Using PBEsol in FLEUR MaX-R8.1, we searched for the biaxial strain in the (001) plane that brings the band gap of CeO2 (fluorite) to 1.973 eV, with a tolerance of 0.005 eV. The set of settings we were able to run comprises -1, -0.5, 0, +0.5 and +1 % and nothing else.

A first run at 0 % yielded 2.006 eV. Since the value was above the target and one run alone gave no indication of direction, we tried +0.5 % next and obtained 1.974 eV. The result matches the target of 1.973 eV within the tolerance, and with two runs made the search was finished.